At which pressure does the lattice parameter c of ZnS (P6_3mc) come to 24.4638 Å, within 0.0300 Å? This is determined by calculations with Stillinger-Weber in LAMMPS. The search is confined to 0, 2, 4, 6 and 8 GPa, since runs are possible at these settings only.

At 0 GPa, the first calculation yields 24.9655 Å. Status: the value is too high. It is known that pressure usually shortens the lattice parameters. Setting 4 GPa lies on the side this indicates, and its result is 24.6512 Å. The last two runs, joined by a straight line, point to roughly 6.4 GPa. Run at 6 GPa: 24.5452 Å. By a linear estimate the target lies at about 7.5 GPa. The nearest setting, 8 GPa, is run next and gives 24.4558 Å. That meets the target of 24.4638 Å within the set tolerance, so no further runs are needed.